For Be2SiSnAs4 (I-4), the share of As replaced by Sb is sought at which the shear modulus comes to 46.4 GPa, within 0.7 GPa. Each run is a calculation with r2SCAN in VASP. The set of settings at which calculations were possible is limited to 0, 25, 50, 75 and 100 %.

The search begins at 100 %, where the value obtained is 38.4 GPa.

A value that is too low at an extreme setting leaves only one direction open. Accordingly, 75 % was examined next, and it gave 41.3 GPa.

A straight line through the last two results reaches the target at about 31 %. The nearest available setting is 25 %, which gives 48.5 GPa.

Drawing a straight line through the two most recent results suggests about 40 %. The run is therefore made at 50 %, the nearest available setting, and yields 44.9 GPa.

The search ends without a suitable setting. Although 46.4 GPa lies between the results for 25 % and 50 %, which are adjacent among the available settings, both fall outside the tolerance. Of these, 50 % comes closest, giving 44.9 GPa, and a straight line between the two results would reach the target near 40 %.